## Searching crystals of space group Imm2 for a crystal with a given minimum direct gap

Among 11 crystals of space group Imm2, the search looks for one with a minimum direct gap of 1.5 eV, within 0.1 eV. Each candidate is calculated separately with r2SCAN in VASP 6.6.1. Before these calculations, all structures had been relaxed with PBE. The table below gives the known mean atomic mass for every candidate.

| candidate | mean atomic mass (u) |
|---|---|
| Zn4HgTeSe4 | 90.56 |
| Zn5TeSe3S | 72.35 |
| SrAl2SnO6 | 35.63 |
| LuYGaN3 | 62.60 |
| Zn3Te2Se | 88.39 |
| GaIn2As2P | 80.03 |
| Al2In3Sb3P2 | 82.57 |
| LaLuAl2O6 | 46.38 |
| Si2Sn | 58.29 |
| MgZn2O3 | 33.84 |
| SrZrAl2O6 | 32.88 |

Earlier results for crystals of space group Imm2 show that those with a higher mean atomic mass mostly have a smaller minimum direct gap. The search uses this to choose the next candidate.

The first run, for LuYGaN3, yields a minimum direct gap of 2.0 eV. Too high. The next candidate, GaIn2As2P, has a higher mean atomic mass of 80.03 u and gives 0.2 eV. From the last two results, a linear estimate puts the target at about 67.44 u in mean atomic mass. Among those left, Zn5TeSe3S is nearest at 72.35 u, and its result is 1.5 eV. This crystal meets the target of 1.5 eV, found after three runs.